HfSeS (P3m1): finding the shear strain between [1-100] and [0001] that gives a chosen band gap

For HfSeS (P3m1), the band gap depends on the shear strain between [1-100] and [0001]. Runs with G0W0@PBE in VASP are used to find where it equals 1.11 eV, within 0.01 eV. The crystal structures had been relaxed beforehand with a different method, PBE+D3(BJ). Runs are possible at 0, +2.25, +4.5 and +6.75 % and at no other setting.

The search starts at 0 %, where the value is 1.25 eV.
The opening run sat at one end of the range of settings. Its value is too high. This leaves only the settings on one side. The search continues with +2.25 %, which yields 1.20 eV.
By a linear estimate, the target lies at about +6.3 %. The closest setting we can use is +6.75 %, which gives 1.11 eV.
This lies within the tolerance. The search ends here.